The question is at which share of Cl replaced by Br the mean nearest-neighbour distance of TiCl4 (C2/c) reaches 2.338 Å, within 0.008 Å. I approached it with r2SCAN+D3(BJ) calculations in VASP. Please keep in mind that only 0, 25, 50, 75 and 100 % can be computed. Intermediate settings are not accessible.

At 100 %, the calculation gives 2.414 Å. An extreme setting was used first, and the value it produced is too high. The remaining options are all on one side, so the next run is at 50 %, with the result 2.333 Å. This lies within the tolerance, so the search ends here.